We go through 12 crystals that contain platinum one at a time, computing the transverse speed of sound with PET-OMat-S in UPET, until one lands within 0.040 km/s of 2.453 km/s. Earlier calculations give the volume per atom for each candidate, listed in the table below.

| candidate | volume per atom (Å³) |
|---|---|
| MnNi2Pt (R-3m) | 12.9 |
| DyFePt4 (P-6m2) | 17.8 |
| NiPt2Ru (P4/mmm) | 14.3 |
| Co2NiPt (I4/mmm) | 12.2 |
| FeNiPtMo (P4mm) | 13.5 |
| Cd2Pt (antifluorite) | 22.5 |
| Al12CuPt3 (Im-3m) | 15.1 |
| TiNiPt (Imm2) | 14.0 |
| PtRu3 (Cu3Au type) | 14.2 |
| Al3CoPtRh (Immm) | 13.3 |
| Pt4SiGe (C2/m) | 16.4 |
| CoPtSi2 (Pmc2_1) | 13.5 |

Earlier results for crystals that contain platinum show that those with a larger volume per atom mostly have a lower transverse speed of sound. This guides the choice of candidates. Starting candidate Cd2Pt. Result: 1.048 km/s. Below target, so a smaller volume per atom is next: Pt4SiGe (16.4 Å³) gives 1.920 km/s. We fit a straight line to the last two results and find a volume per atom of about 12.7 Å³. Among the rest, MnNi2Pt (12.9 Å³) is nearest. It gives 2.429 km/s. This is the crystal we want, and the search ends.